# Solution: choosing among crystals that contain aluminium by formation energy

The task is to find, among 13 crystals that contain aluminium, a crystal whose formation energy is -0.372 eV/atom to within 0.060 eV/atom. The formation energy is computed with PBEsol in GPAW, one crystal after another.

The following table gives the known mean atomic mass of each candidate.

| candidate | structure | mean atomic mass (u) |
|---|---|---|
| AlGa2In3As6 | P1 | 80.03 |
| Al6As3P2N | P3m1 | 38.55 |
| Ti2TaAlC2 | P6_3/mmc | 54.61 |
| AlInB2Sb4 | P222 | 81.31 |
| Al3In2As5 | Imm2 | 68.52 |
| Al2NiRh | P4/mmm | 53.89 |
| AlIn3Sb4 | P3m1 | 107.31 |
| Al2CuAgTe4 | I-4 | 91.97 |
| AlCo4W | F-43m | 74.43 |
| AlGaIn4Sb4As2 | Cm | 99.41 |
| Al2In4Sb3As3 | Pmm2 | 91.94 |
| NaLaTaAlO6 | F-43m | 46.58 |
| YScAlN3 | Imm2 | 33.81 |

Previous results for crystals that contain aluminium indicate that the formation energy is mostly higher when the mean atomic mass is higher. That helps us choose among the candidates. The first candidate is AlInB2Sb4, and its formation energy comes out as 0.564 eV/atom. That is too high, so the next candidate has a lower mean atomic mass: Ti2TaAlC2, with 54.61 u. It gives -0.807 eV/atom. A linear estimate from the last two points suggests a mean atomic mass near 63.08 u. The closest remaining candidate is Al3In2As5, at 68.52 u, which gives -0.331 eV/atom. This crystal matches the target of -0.372 eV/atom, and the search ends after three runs.